# Searching crystals that contain tellurium for a wanted shear modulus

Among 11 crystals that contain tellurium, the one with a shear modulus of 20 GPa is to be found, to within 1 GPa. The candidates are calculated one at a time in UPET with PET-OMat-S.

The table below gives the volume per atom for each candidate, as obtained in earlier calculations.

| candidate | structure | volume per atom (Å³) |
|---|---|---|
| Mg6Te4SeS | Cm | 24.198 |
| Zn3PbTe2SeS | Cm | 28.207 |
| Mg3HgTe3S | Pmm2 | 32.199 |
| ZnIn2Te2Se2 | Fmm2 | 32.013 |
| Ir3TeSe5 | Cm | 20.882 |
| MnCuTe2 | P4/mmm | 22.114 |
| ZnCd2Hg2Te5 | Imm2 | 35.134 |
| Mg2HgTe3 | P3m1 | 35.305 |
| CaMn3Te4 | P-3m1 | 25.831 |
| Mg2Cd3TeSe4 | Cm | 29.964 |
| Mg4TeSe2S | Pm | 27.581 |

Earlier results for crystals that contain tellurium show that those with a larger volume per atom mostly have a lower shear modulus. This is used to guide the choice of the next candidate.

1. The calculation is first made for Mg6Te4SeS, giving 33 GPa.
2. This result is too high, so a crystal with a larger volume per atom is chosen next: Mg2Cd3TeSe4, whose volume per atom is 29.964 Å³. It gives 15 GPa.
3. From the last two results, a straight line suggests a volume per atom of about 28.362 Å³. The candidate closest to this is Zn3PbTe2SeS, with 28.207 Å³, and a value of 13 GPa is found.
4. For Zn3PbTe2SeS, the result moved away from the target rather than towards it. It can be seen that volume per atom is not the only thing that matters. The search is therefore carried on. A smaller volume per atom should bring the value up, so CaMn3Te4 is chosen, with 25.831 Å³. Its result is 21 GPa.

The crystal that was sought has thus been found.